## The electronic permittivity across crystals of three elements and the search for a target value

Which of 10 crystals of three elements has an electronic permittivity of 6.71, within 0.06? The electronic permittivity is calculated for one candidate at a time with r2SCAN in the unnamed plane-wave code.

The band gap of each candidate is known from earlier calculations and is listed in the following table.

| candidate | structure | band gap (eV) |
|---|---|---|
| Be4S3O | P-43m | 3.0 |
| MgZn4O5 | C2/m | 2.1 |
| KTaO3 | R-3 | 5.1 |
| ScBN2 | Pmc2_1 | 1.8 |
| ScAlO3 | R3c | 5.3 |
| BaSrO2 | R-3m | 3.0 |
| Mg3ZnS4 | P-43m | 3.6 |
| K2TiF6 | P-3m1 | 5.5 |
| Cs4Au6S5 | P31m | 2.6 |
| RbNbO3 | P4mm | 2.1 |

Earlier results for crystals of three elements show that those with a larger band gap mostly have a lower electronic permittivity. This tendency guides the choice among the candidates. The first candidate is MgZn4O5, with an electronic permittivity of 4.34. Because this is too low, the search moves to ScBN2, a crystal with a smaller band gap of 1.8 eV. Its result is 6.69. This crystal is therefore the one that was sought, and the search ends after two runs.